Finding the biaxial strain in the (001) plane at which In6AsP5 (C222) reaches a wanted in-plane stress

We look for the biaxial strain in the (001) plane at which In6AsP5 (C222) has an in-plane stress of 1.061 GPa (to within 0.200 GPa), using PBEsol in VASP 6.6.1. Runs can be performed at -2.4, -1.2, +1.2 and +2.4 %, but not at any intermediate setting.

The first calculation, at −1.2 %, yields −1.074 GPa. Because more stretching needs more tensile stress, a value that is too low points toward +1.2 %. That run gives 0.998 GPa. That result meets the target of 1.061 GPa within the tolerance, and we stop after two runs.